We searched for the pressure that brought the lattice parameter a of VBrCl (Cm) to 5.982 Å, within 0.006 Å, using PBE+D3(BJ) calculations in the unnamed plane-wave code. Calculations were possible only at 0, 0.5, 1, 1.5 and 2 GPa, so the search was restricted to these settings.

A first run was made at 0 GPa. It gave 6.046 Å. The result was too high, and it is known that pressure usually shortens the lattice parameters. The search therefore moved to 1 GPa, which gave 5.986 Å. That result was close enough to 5.982 Å, so the search stopped after two runs.